The task was to set the biaxial strain in the (0001) plane so that Cd5Te4Se (R3m) had a mean nearest-neighbour distance of 2.726 Å, within 0.002 Å. Calculations with bond-order in LAMMPS answered it. The answer had to come from runs at -1.6, -0.8, 0, +0.8 and +1.6 %. Those were the only settings allowed.

The first run was at 0 %. It gave 2.744 Å. So far the result was too high. It is known that stretching a crystal usually moves its atoms apart. That pointed to -0.8 % as the next setting. The run gave 2.735 Å. From the last two runs, a straight line gave about -1.60 %. We took -1.6 %, the closest available. It gave 2.726 Å. This was within the tolerance. The search stopped.

For reference, every run is listed below in the order it was made.

| strain (%) | mean nearest-neighbour distance (Å) |
|---|---|
| 0 | 2.744 |
| -0.8 | 2.735 |
| -1.6 | 2.726 |